Search for a target maximum zone-centre phonon frequency without LO shift among crystals that contain germanium

The question is which of 10 crystals that contain germanium has a maximum zone-centre phonon frequency without LO shift of 288 cm⁻¹, within 7 cm⁻¹. The maximum zone-centre phonon frequency without LO shift is calculated for one candidate at a time with PET-OMat-S in UPET 0.3.1.

The table below lists the bulk modulus of each candidate, as obtained in earlier calculations.

| candidate | bulk modulus (GPa) |
|---|---|
| CaGeP2 (P3m1) | 39.3 |
| Co6GeSnC2 (P4/mmm) | 207.6 |
| WSiGe (Pmmn) | 186.0 |
| ZrFe3Mo3Ge6 (Cmm2) | 158.0 |
| CoRuSiGe (P2_1) | 173.1 |
| FeCo3Ni3Ge (P4mm) | 154.2 |
| Ge7Sn3 (R3m) | 46.8 |
| Ac2ZnGe (Heusler) | 44.3 |
| ZrCoGe2 (Pmc2_1) | 115.7 |
| IrRu3Ge4 (R3) | 159.5 |

The choice of the next candidate is guided by earlier results for crystals that contain germanium, in which a higher bulk modulus is mostly accompanied by a higher maximum zone-centre phonon frequency without LO shift.

Beginning with Ac2ZnGe, the calculation yields a maximum zone-centre phonon frequency without LO shift of 118 cm⁻¹. Because the result lies below the target, the choice falls on a crystal with a higher bulk modulus, namely FeCo3Ni3Ge (154.2 GPa). The calculated value is 279 cm⁻¹. From the last two results, a straight line gives a bulk modulus of about 160.3 GPa as the estimate for the target. The candidate closest to it among those remaining is IrRu3Ge4 (159.5 GPa), for which the calculation gives 286 cm⁻¹. With this result inside the tolerance, the search identifies this crystal as the one sought.